A survey of crystals of three elements for a prescribed electronic permittivity

Among 13 crystals of three elements, a crystal is sought with an electronic permittivity of 3.72, within a tolerance of 0.20. The electronic permittivity of each candidate is calculated in turn with r2SCAN+D3(BJ), using the unnamed code.

The band gap of each candidate is known from earlier calculations and is listed below.

| candidate | band gap (eV) |
|---|---|
| Si3GeO8 (C2/m) | 4.999 |
| MgSnO3 (Cmcm) | 2.899 |
| BaTiF6 (R-3m) | 5.054 |
| CdTiO3 (R3c) | 3.054 |
| KNbO3 (P4mm) | 2.012 |
| MgGeP2 (I-42d) | 1.690 |
| HfCdO3 (R-3) | 3.626 |
| BaWS4 (I4_1/a) | 1.749 |
| ScInN2 (Pmn2_1) | 1.906 |
| MgAs2O6 (C2/m) | 3.293 |
| Hf2GeN4 (I-42d) | 2.086 |
| SnSeS (P-3m1) | 1.231 |
| Ga3AsP2 (P3m1) | 1.676 |

In earlier results for crystals of three elements, the band gap and the electronic permittivity mostly move in opposite directions, those with a larger band gap having a lower electronic permittivity. This serves as a guide to the choice.

The search begins with MgAs2O6, whose electronic permittivity is calculated to be 3.22. Since the value falls short of the target, the next candidate should have a smaller band gap. The choice falls on MgSnO3 (2.899 eV), which gives 3.79. Accordingly, this is the crystal that was looked for, and no further candidates need be examined.